## Determination of the number of layers at which HfSeS (P3m1) attains a specified band gap

The aim is a band gap of 0.926 eV (tolerance 0.009 eV) for HfSeS (P3m1), to be reached by adjusting the number of layers. All runs are carried out with GPAW at the MS2 level. Prior to these calculations, all structures were relaxed using PBE+D3(BJ). The available settings are restricted to 1, 2, 3 and 5 layers.

Starting at 2 layers, the calculation yields 0.838 eV.
Too low a value is obtained, and with one run alone the direction cannot be judged. A second run at 5 layers gives 0.745 eV.
The change moved the value away from the target. A run on the other side, at 1 layer, gives 0.932 eV.
The result agrees with the target, 0.926 eV, to within the tolerance. The search is therefore stopped.